Here is a search problem. Which of these 13 films with (001) faces has an electron affinity of 0.7 eV to within 0.1 eV? We answer it with GPAW 26.7.0 at the HSE06@PBE level, one candidate after another. The atomic positions and cell shapes were taken from a relaxation with PBEsol.

We start from the band gap of the candidates, which earlier calculations provide:

```
candidate      crystal structure             film  band gap (eV)
LiF(001)               rock salt           10.0 Å           8.73
PbS(001)               rock salt           11.8 Å           1.64
AlHO2(001)                  Pa-3            9.5 Å           6.00
HfO2(001)                 P2_1/c           10.3 Å           5.56
Na3AsS4(001)               I-43m           17.5 Å           2.69
NaZnF3(001)                 Pnma           10.8 Å           6.18
Na2S(001)                   Pnma           12.5 Å           2.89
Si(001)                     C2/m  7.9 Å, H-capped           1.72
CdBiS2Cl(001)               Pnma           12.5 Å           1.89
LiCl(001)              rock salt           10.2 Å           7.10
C(001)                      Ia-3  8.9 Å, H-capped           3.24
Ba2SnO4(001)              I4/mmm           19.9 Å           3.99
SnS2(001)                  Fd-3m            7.8 Å           1.95
```

For films with (001) faces, earlier results show the band gap and the electron affinity mostly moving in opposite directions, so a larger band gap suggests a smaller electron affinity. That guides our choice.

1. As a first try we take PbS(001). The calculated electron affinity is 3.0 eV.
2. Too high a result points to a larger band gap, and AlHO2(001), at 6.00 eV, is calculated next, yielding 2.3 eV.
3. That's above the target. Next is LiF(001), whose band gap is larger at 8.73 eV, and it gives 0.7 eV.

So this crystal is the one we were looking for.